The task is to find the pressure that brings the minimum direct gap of GePbO2 (Cm) to 1.564 eV, within 0.010 eV, using rev-vdW-DF2 in VASP. Here the choice is fixed in advance: a run is possible at 0, 0.5, 1 and 2 GPa and at no other setting.

We start at 0 GPa and get 1.696 eV. Look at where we started: an end of the range, and the value was already too high. Only one direction is left, so we go to 0.5 GPa, which gives 1.570 eV. Here the result is inside the tolerance, and the search is done after two runs.